Finding the share of Te replaced by Se that gives SnTe (rock salt) the wanted volume per atom

At which share of Te replaced by Se does SnTe (rock salt) have a volume per atom of 33.1 Å³? We accept a deviation of 0.3 Å³. The calculations use PBE in VASP. The available settings are 0, 25, 50, 75 and 100 %. No other values can be used.

First we calculate at 25 %. This gives 31.7 Å³. This falls short of the target. One point is not enough to choose a direction. At 75 % we get 29.1 Å³. We went the wrong way. A run on the other side, at 0 %, gives 32.9 Å³. This is close enough to 33.1 Å³. We stop after three runs.

The next table shows every run described above, in order.

```
share replaced (%)  volume per atom (Å³)
25                                  31.7
75                                  29.1
0                                   32.9
```